To find the biaxial strain in the (10-10) plane that gives Ni6Si2B (P-62m) a volume per atom of 10.370 Å³ (within 0.020 Å³), I ran VASP with PBE at several settings. The calculations can only be done at -0.8, 0, +0.8 and +1.6 %, so those are the values to pick from.

The first run, at +0.8 %, gave 10.416 Å³. The value is too high. From physics, stretching a crystal usually gives it more volume. So the next run uses 0 %. The result is 10.338 Å³. The search ends without a match. The target of 10.370 Å³ lies between the results for 0 % and +0.8 %, which are neighbouring settings. Both miss the tolerance. 0 % comes closest, with 10.338 Å³. A line between the two points gives about +0.33 %.